### Search of crystals of space group P-43m that contain carbon for a crystal of given volume per atom

The aim is to find, among 9 crystals of space group P-43m that contain carbon, a crystal with a volume per atom of 18.215 Å³, to within 0.500 Å³. Each candidate is calculated in turn with SevenNet-0 in SevenNet. The table shows the mean atomic mass, which is known for all candidates.

```
candidate  mean atomic mass (u)
GePb4C3                     117
GeSn4C3                      73
Ge3Sn4C                      88
SiGe3C4                      37
ZrSn3C4                      62
Si4Ge3C                      43
Si4GeC3                      28
GeC7                         20
Ge3C5                        35
```

Guide for the choice: in earlier results for crystals of space group P-43m that contain carbon, crystals with a higher mean atomic mass have mostly had a larger volume per atom.

Starting with GePb4C3, I obtain 22.549 Å³. Too high. I pick Ge3Sn4C, with a lower mean atomic mass of 88 u, and get 25.851 Å³. Against the rule of thumb, Ge3Sn4C moved the value away from the target. The mean atomic mass does not decide everything. A lower mean atomic mass is sought in the next candidate because the last result lies above the target. This leads to Si4Ge3C, with 43 u, which gives 18.417 Å³. It matches the target of 18.215 Å³, and I stop after three runs.